This section looks for a minimum direct gap of 0.45 eV, within 0.10 eV, among 11 crystals of four elements. We compute the minimum direct gap of each candidate separately, with revPBE in GPAW. These calculations start from structures relaxed beforehand with PBE.

For all candidates, the mean atomic mass is known in advance. It is given below.

```
candidate   structure  mean atomic mass (u)
ScAlInN3         P3m1                    38
ZrTiPb2O6        Pmm2                    65
NaLiNb2O6          R3                    31
Cs2SnI4Br2     I4/mmm                   117
LaAl2BiO6         R32                    50
Li2NbVO6           R3                    25
Sr2TiPbO6      P4/mmm                    53
AlIn3As2P2         Cm                    73
Li2NbSbO6          R3                    32
KAgH2O2            Pm                    30
BaCaZr2O6      P4/mmm                    46
```

For crystals of four elements, a higher mean atomic mass mostly goes with a smaller minimum direct gap. The search uses this trend to pick candidates.

First comes ZrTiPb2O6. Its result is 2.41 eV. This lies above the target. We therefore try Cs2SnI4Br2, whose mean atomic mass is higher, at 117 u. Its result is 0.50 eV. Cs2SnI4Br2 meets the target with 0.50 eV. This took two runs.